We look for the biaxial strain in the (11-20) plane that brings the effective hole mass of InTlB2O6 (R-3) to 1.311 mₑ, to within 0.010 mₑ, with PBEsol calculations run in GPAW. The available settings are -3, -2, -1 and 0 %, and no others.

Starting point: 0 %, giving 1.447 mₑ. Since the first run, at an extreme setting, came out too high, the search can only move in one direction. -1 % is next and yields 1.375 mₑ. A straight line through the last two runs reaches the target near -1.9 %. The nearest available setting is -2 %, which gives 1.311 mₑ. That meets the target 1.311 mₑ within the tolerance. Search complete after three runs.